Target: band gap of PtSn2Se2S4 (single layer) equal to 1.373 eV (tolerance 0.008 eV). Varied: biaxial strain in its plane. Method: PBE, VASP. The data set contains runs at -1.6, -0.8, 0, +0.8 and +1.6 % and at no other settings.

Starting value: 1.457 eV at 0 %.

This is too high. A single run does not show which direction lowers the value, so a second run is made at +1.6 %. It gives 1.528 eV.

A linear estimate based on the last two runs gives -1.89 %. The closest available setting is -1.6 %. It yields 1.377 eV.

That lies within the tolerance, so no further runs are made.